To find the share of Ge replaced by Si at which MnPdGe (P-62m) has a lattice parameter a of 6.49 Å (within 0.03 Å), calculations were run with LDA using VASP 6.6.1. Calculations exist at 0, 33.3, 66.7 and 100 %. Settings in between were not run.

The first setting tried is 66.7 %, and the result is 6.39 Å.
The value is below the target, and a single run does not show the direction to take. A second run at 33.3 % gives 6.47 Å.
This meets the target of 6.49 Å within the tolerance. The search took two runs in total.